Question: which of 12 crystals of space group Amm2 has a formation energy of -2.2932 eV/atom, within 0.0900 eV/atom? Method: PBE in CP2K, one candidate per run. Below is the mean nearest-neighbour distance for every candidate. These values were calculated earlier.

| candidate | mean nearest-neighbour distance (Å) |
|---|---|
| Li2TaNbO6 | 1.904 |
| CaTi2PbSeO5 | 2.049 |
| Ba2CaSn3O9 | 2.223 |
| CaSn2PbO6 | 2.173 |
| KScTi2O6 | 1.963 |
| ScNbPb2O6 | 2.055 |
| CaSnSeO2 | 2.371 |
| Ca2CuGe | 2.737 |
| CrW2CN2 | 2.139 |
| SnPbSO2 | 2.330 |
| TaWSi3Ge | 2.663 |
| Lu2Zr3Al3 | 3.024 |

For crystals of space group Amm2, the mean nearest-neighbour distance and the formation energy mostly rise together. Earlier results show this. The choice of the next candidate follows it.

The first run is for Ba2CaSn3O9. Its formation energy is -2.0039 eV/atom.

Above the target. The search turns to CrW2CN2, whose mean nearest-neighbour distance is 2.139 Å, a smaller value. Its result is -0.3558 eV/atom.

The result for CrW2CN2 moved away from the target, against the rule of thumb. The mean nearest-neighbour distance is not all that counts. We are above the target and move to a smaller mean nearest-neighbour distance: Li2TaNbO6, at 1.904 Å, yields -2.5364 eV/atom.

Linear estimate from the last two results: mean nearest-neighbour distance of about 1.930 Å. Nearest remaining candidate: KScTi2O6, at 1.963 Å. Result: -2.8850 eV/atom.

The run for KScTi2O6 went the wrong way. The mean nearest-neighbour distance evidently does not settle the outcome by itself. With the result below the target, the next choice is ScNbPb2O6, which has a larger mean nearest-neighbour distance of 2.055 Å. Its result is -2.2885 eV/atom.

The search ends with this crystal, after five runs. Its result is within the tolerance.